The search covers 11 crystals of space group P6/mmm, looking for one with a density of 7.10 g/cm³, within 0.20 g/cm³. Each candidate is calculated separately with PBE in VASP. For each candidate, the table below gives its mean atomic mass, which is known beforehand.

```
candidate	mean atomic mass (u)
Li2Zn3S	40.35
Dy3Br	141.85
In3S2	81.72
TaBr5	96.75
PrScO	67.29
Na2Os	78.74
MgSi3N	24.51
AlH5	5.34
RbGe5	74.77
Li2Bi	74.29
AlIn2N3	49.77
```

Among crystals of space group P6/mmm, a higher mean atomic mass has mostly gone with a higher density in earlier results, and the search uses this to pick candidates.

For Li2Zn3S, the first candidate, the result is 3.77 g/cm³.

The value falls short, which calls for a higher mean atomic mass. Next comes Dy3Br, with 141.85 u, and it yields 7.13 g/cm³.

That is close enough to the target to end the search, after two runs, with this crystal.